## Search over the biaxial strain in the (10-10) plane for a desired volume per atom of Cr2AlC (P6_3/mmc)

The question here is at which biaxial strain in the (10-10) plane the volume per atom of Cr2AlC (P6_3/mmc) reaches 11.44 Å³, within 0.03 Å³. We answer it with PET-OMat-S calculations in UPET. The available settings for this search are 0, +1, +2 and +3 %, so the answer has to be taken from these alone.

A first calculation at 0 % gives a value of 11.10 Å³.
With the value too low, the choice of the next setting follows from the fact that stretching a crystal usually gives it more volume. Accordingly, +2 % is tried next, and it yields 11.44 Å³.
This is within the tolerance, and the search ends with two runs in total.